# Setting the mean nearest-neighbour distance of Mg2Cd4Se3S3 (P3m1) through control of pressure

This section determines the pressure at which the mean nearest-neighbour distance of Mg2Cd4Se3S3 (P3m1) reaches 2.4732 Å, within 0.0050 Å. The answer is obtained from PBEsol calculations in GPAW. The available runs are restricted to the settings 0, 2, 4, 6 and 8 GPa.

A first calculation at 8 GPa gives 2.4350 Å. The last value was too low. Because pressure usually brings the atoms closer together, the search continued at 4 GPa, where the value is 2.4751 Å. This lies within the tolerance, and the search is complete after two runs. An interpolation between the runs gives about 4.19 GPa for exactly 2.4732 Å.